Using VASP 6.6.1 with PBEsol, a series of runs for ScGaN2 (R-3m) was made to locate the biaxial strain in the (0001) plane that gives a density of 5.584 g/cm³ to within 0.010 g/cm³. Only the settings -1, 0, +1 and +2 % were accessible in the calculations.

The search begins at 0 %, where the result is 5.750 g/cm³. So far the result is too high, and stretching a crystal usually lowers its density. The search therefore moves to +1 %, where the value is 5.663 g/cm³. The linear estimate based on the last two runs is about +1.9 %. Running at the nearest available setting, +2 %, yields 5.580 g/cm³. That is close enough to 5.584 g/cm³, and the search concludes after three runs.